Calculations with SevenNet-l3i5 in SevenNet 0.13.0, carried out for one candidate at a time, are used to find which of 13 crystals of space group P6_3mc has a bulk modulus of 42.9 GPa within 5.0 GPa. From earlier calculations, the candidates have the following values of volume per atom.

| candidate | volume per atom (Å³) |
|---|---|
| B4P3N | 10.3 |
| ZrSiC2 | 13.9 |
| SiSnC2 | 13.2 |
| Mg2Hf3O8 | 12.6 |
| Ga2InAs3 | 25.8 |
| CaCdGeP2 | 23.9 |
| TiSiO4 | 21.0 |
| TaGaC2 | 13.3 |
| Mg2Ge3O8 | 10.7 |
| CuO | 11.7 |
| Mg3Te2Se | 31.8 |
| LaAuPb | 27.8 |
| Zn3Te2Se | 27.7 |

For crystals of space group P6_3mc, previous results show a lower bulk modulus in most cases where the volume per atom is larger. This relation directs the search.

1. The search begins with Mg2Ge3O8, whose bulk modulus comes out as 146.1 GPa.
2. As the result exceeds the target, the next candidate has a larger volume per atom. This is CaCdGeP2, at 23.9 Å³, which gives 40.6 GPa.

This crystal thus meets the target of 42.9 GPa within the tolerance and ends the search after two runs.